Aim: find which of 10 crystals of space group F-43m reaches a transverse speed of sound of 3.7 km/s, give or take 0.1 km/s. Method r2SCAN, program unnamed, one crystal at a time.

The candidates with their known mean atomic mass:

| candidate | mean atomic mass (u) |
|---|---|
| TiAlIrW | 113 |
| MgIn4CdO8 | 52 |
| Mg4HfSiO8 | 31 |
| Si7Ge8Sn | 56 |
| GaAgPtRu | 118 |
| Li2ZnAl | 27 |
| LiInCo4Se8 | 71 |
| MnCoRhGe | 72 |
| MgIn4HgS8 | 67 |
| CsLiCrO4 | 37 |

My choice follows earlier results for crystals of space group F-43m, in which a higher mean atomic mass mostly came with a lower transverse speed of sound.

I start with MgIn4HgS8: 2.3 km/s. Too low, so next a crystal with a lower mean atomic mass: Li2ZnAl, at 27 u. It gives 3.7 km/s. This crystal meets the target of 3.7 km/s, and the search is over.